The aim is to find a crystal among 8 films that contain magnesium whose electron affinity is 2.51 eV, accurate to 0.07 eV. Candidates are run one at a time with PBE in CP2K. For the structures, we used geometries relaxed with PBEsol.

The table below lists the band gap for each candidate, taken from earlier calculations.

| candidate | crystal structure | film | band gap (eV) |
|---|---|---|---|
| Mg5ZnO6(100) | C2/m | 12.7 Å | 3.325 |
| Mg2AsI(11-20) | P3m1 | 8.2 Å | 1.240 |
| MgZnO2(11-20) | R3m | 4.9 Å | 2.102 |
| MgO(10-10) | wurtzite | 14.3 Å | 2.686 |
| MgZr2O5(001) | Cmcm | 15.6 Å | 3.902 |
| Mg2CdO3(010) | Immm | 4.4 Å | 1.801 |
| MgZn3Hg2O6(100) | C2 | 5.1 Å | 1.846 |
| Mg3Cd2O5(010) | Immm | 4.4 Å | 1.673 |

Previous results for films that contain magnesium point to a trend: a larger band gap mostly comes with a smaller electron affinity. The search follows this trend. The first candidate is Mg3Cd2O5(010), and its electron affinity comes out as 3.41 eV. Since the value is too high, a crystal with a larger band gap comes next. That is MgO(10-10), at 2.686 eV, and it yields 2.51 eV. This crystal is the one sought, which ends the search after two runs.